### Setting the mean nearest-neighbour distance of ZnCd2Te3 (P3m1) through the biaxial strain in the (0001) plane

We want to know at which biaxial strain in the (0001) plane the mean nearest-neighbour distance of ZnCd2Te3 (P3m1) comes to 2.7027 Å, give or take 0.0020 Å. The calculations were done with PBEsol in Quantum ESPRESSO. I should say that runs are possible at -3.6, -2.4, -1.2 and 0 % and at nothing in between.

Starting at 0 %, the result was 2.7228 Å. The value so far is too high. Since stretching a crystal usually moves its atoms apart, the next setting belongs on the side that corrects this, so I tried -2.4 %, which gives 2.7017 Å. That meets the target within the tolerance, so there was no need to go further. In all, the search used two runs.